This search finds the biaxial strain in the (001) plane that gives Cs2TeCl6 (Fm-3m) an electronic permittivity of 3.43, within 0.01. Each run is a PBEsol calculation in the unnamed code. The accessible settings are limited to -2, -1, 0, +1 and +2 %.

Starting at 0 %, the value is 3.39. One run cannot show the direction for a value below the target. A run at −2 % is added and gives 3.47.

The linear estimate from the last two runs is about −1.0 %. The closest setting available is −1 %, which gives 3.43. That result meets the target of 3.43 within the tolerance. The search stops after three runs.

The table gives every run from this text, in order of execution.

| strain (%) | electronic relative permittivity |
|---|---|
| 0 | 3.39 |
| −2 | 3.47 |
| −1 | 3.43 |